Calculations with MACE-MPA-0 in MACE determine the share of C replaced by Ge that brings the volume per atom of SiC (zinc blende) to 21.9 Å³ within 0.6 Å³. Of all settings, only 0, 37.5, 87.5 and 100 % can be used for runs.

Run 1 at 87.5 %: 20.3 Å³.

Too low, direction unknown from one run. Second run at 37.5 % gives 13.9 Å³.

A straight line through the last two runs reaches the target at about 100 %. The nearest available setting, 100 %, gives 21.7 Å³.

Done: 100 %, 21.7 Å³, after three runs.

Each run above, listed in sequence:

<table>
<tr><th>share replaced (%)</th><th>volume per atom (Å³)</th></tr>
<tr><td>87.5</td><td>20.3</td></tr>
<tr><td>37.5</td><td>13.9</td></tr>
<tr><td>100</td><td>21.7</td></tr>
</table>